Which strain along [010] under uniaxial stress brings the band gap of Ga3AlN4 (Amm2) to 2.401 eV? We accept results within 0.005 eV. Each run is done with SIESTA at the PBE level. We did not relax the structures again here. They had already been relaxed with PBEsol. The list of possible settings is fixed: -1, 0, +1 and +2 %. Runs at other settings are not possible.

Starting point: 0 %. This gives 2.391 eV. Too low so far. We do not yet know which way to move, so we test -1 %. This gives 2.418 eV. None of the available settings hits the target of 2.401 eV. It sits between the results for the adjacent settings -1 % and 0 %. Both are outside the tolerance. Of the two, 0 % is closer, with 2.391 eV. Linear interpolation reaches the target at about -0.4 %.